We want the density of FePt (P4/mmm) to be 15.514 g/cm³, within 0.020 g/cm³. The question is which pressure gives this. Calculations with PBEsol in VASP 6.6.1 answer it. The allowed settings are 0, 1.5, 3 and 6 GPa. We cannot run a calculation at any other setting.

The first run is at 0 GPa. It gives 15.354 g/cm³. We have a value that is too low. It is known that pressure raises the density. This points to 3 GPa as the next setting. That run gives 15.557 g/cm³. The results at 0 GPa and 3 GPa lie on either side of the target. We try 1.5 GPa, which lies between them. The result is 15.457 g/cm³. Compare the neighbouring settings 1.5 GPa and 3 GPa. One result lies above 15.514 g/cm³ and one below. Neither is within the tolerance, so no setting fits. The nearer result belongs to 3 GPa: 15.557 g/cm³. A straight line between them meets the target at about 2.4 GPa.